On the dependence of the change in volume per atom of GaAl3N4 (P-43m) on pressure

The aim is to find, by calculation with PBEsol in VASP, the pressure for which the change in volume per atom of GaAl3N4 (P-43m) equals -5.22 % within 0.20 %. Calculations are available at 4, 8, 12 and 16 GPa and at no other settings.

The first run, at 4 GPa, gives -1.92 %. The first run was placed at one end of the range of settings, and its result came out too high. Only settings on one side are left to try, so the search moves to 12 GPa, which gives -5.27 %. This lies within the tolerance of the target, and the search ends after two runs. Between the calculated points, interpolation gives about 11.88 GPa as the setting for exactly -5.22 %.